The goal is a crystal with a transverse speed of sound of 1.75 km/s, within 0.05 km/s. The candidates are 11 crystals that contain chlorine. We compute them one after another with PBE in GPAW 26.7.0. The following table gives the known mean atomic mass for all candidates.

```
candidate    structure  mean atomic mass (u)
CaCdPCl           Pmm2                 54.73
Mg4PCl5          P-62m                 30.54
Ag2BrCl         P4/mmm                 82.77
CuCl       zinc blende                 49.50
Na4Br3Cl         Pm-3m                 45.89
BaCl2         fluorite                 69.41
K6BrCl5           P2/m                 40.98
Cs2SnCl6         Fm-3m                 66.36
SrAgSeCl        P4/nmm                 77.48
Na3Ag2Cl5         C2/m                 46.20
Cs2MoCl6         Fm-3m                 63.83
```

Among crystals that contain chlorine, those with a higher mean atomic mass mostly have a lower transverse speed of sound, according to earlier results. The search uses this trend.

Our first candidate, Cs2SnCl6, yields 1.18 km/s.

The value lies below the target, so we move to a lower mean atomic mass. Na3Ag2Cl5 has 46.20 u and gives 1.73 km/s.

This crystal is therefore the one sought, and the search ends.